I looked for the strain along [100] under uniaxial stress that brings the transverse strain of HfTiNi2Si4 (Pm) to −0.787 %, within 0.080 %, using MACE-MPA-0 in MACE. Runs are limited to -2, -1, +1 and +2 %, and no other settings are available.

Starting at +1 %, the result is −0.384 %. As the value is too high and a crystal that is stretched in one direction usually shrinks across it, the search shifts to +2 %. That run gave −0.752 %. That sits within the tolerance of the target, so no further runs are needed. Total: two runs.